**Finding the biaxial strain in the (0001) plane that gives BN (P6_3/mmc) the wanted density**

At which biaxial strain in the (0001) plane does the density of BN (P6_3/mmc) reach 2.297 g/cm³, within 0.006 g/cm³? We answer this with calculations using LDA in GPAW. The available settings are -0.75, 0, +0.75 and +1.5 %, and runs can only be done at these values.

Our first run is at 0 %. It gives 2.368 g/cm³. So far the value is too high. Here some physics helps: stretching a crystal usually lowers its density. Following that, we try +0.75 % and get 2.330 g/cm³. Following a straight line through the last two runs, the target should be at about +1.40 %. So we try +1.5 %, the nearest available setting, and get 2.294 g/cm³. This falls within the tolerance, so the search is finished.